A mean nearest-neighbour distance of 2.1578 Å, within 0.0400 Å, is the target for a search among 11 crystals of three elements. The calculations use r2SCAN in the unnamed plane-wave code, one candidate after another.

The mean atomic mass of each candidate is already known:

| candidate | mean atomic mass (u) |
|---|---|
| Zr4HfO10 (I4/m) | 46.9 |
| AgPdSn2 (P-3m1) | 112.9 |
| Si2GeC (Cm) | 35.2 |
| NaYSe2 (R-3m) | 67.5 |
| Cu3Au3Bi2 (Amm2) | 149.9 |
| HfWO5 (Pmc2_1) | 63.2 |
| ZrNi4Sn (F-43m) | 74.1 |
| Pb6TeSe5 (P-6m2) | 147.1 |
| Ti3NbC4 (Pm-3m) | 35.6 |
| Si7GeC8 (R3m) | 22.8 |
| ZnHg3Te4 (P-43m) | 147.2 |

Earlier results for crystals of three elements show that those with a higher mean atomic mass mostly have a larger mean nearest-neighbour distance. This guides the choice among the candidates.

The search starts with NaYSe2, which gives 2.9110 Å. The result is too high. A crystal with a lower mean atomic mass follows, Si2GeC at 35.2 u, and gives 2.0577 Å. A linear estimate from the last two results points to a mean atomic mass of about 39.0 u. The closest remaining candidate is Ti3NbC4, at 35.6 u, which gives 2.1857 Å. The result lies within the tolerance, so this crystal is the one sought. The search took three runs.